Among 11 crystals that contain iron, a crystal with a Young's modulus of 244.75 GPa (tolerance 5.00 GPa) is sought. Candidates are calculated one after the other with MACE-MPA-0 using MACE.

In the following table, the volume per atom known from earlier calculations is shown for each candidate.

| candidate | volume per atom (Å³) |
|---|---|
| HfFeCoNi (P4mm) | 13.8 |
| Fe4Pt (I4/mmm) | 12.8 |
| MnFe3NiPt3 (P2/m) | 13.7 |
| AlGaFe4B4 (Cmmm) | 8.8 |
| Fe3Ni4Ir2 (Fmm2) | 12.2 |
| Fe9AuSn2 (Cmmm) | 13.8 |
| ScTaFe (Fmmm) | 16.6 |
| FeMoAsP (P3m1) | 13.9 |
| MnFe4Pt5 (P2/m) | 14.2 |
| Fe2Pd (I4/mmm) | 13.4 |
| FeNi2Pt (C2/m) | 12.6 |

The choice is guided by earlier results for crystals that contain iron, in which the Young's modulus is mostly lower where the volume per atom is larger. A first calculation is made for MnFe3NiPt3, giving 217.94 GPa. Since the result is too low, a smaller volume per atom is required. The candidate Fe4Pt (12.8 Å³) gives 184.15 GPa. For Fe4Pt, the rule of thumb fails, as the result departs from the target. Other factors besides the volume per atom must play a part, and the search proceeds. As the value lies below the target, Fe3Ni4Ir2 is selected, having a smaller volume per atom of 12.2 Å³. It gives 246.07 GPa. This is the crystal that was sought, and the search ends after three runs.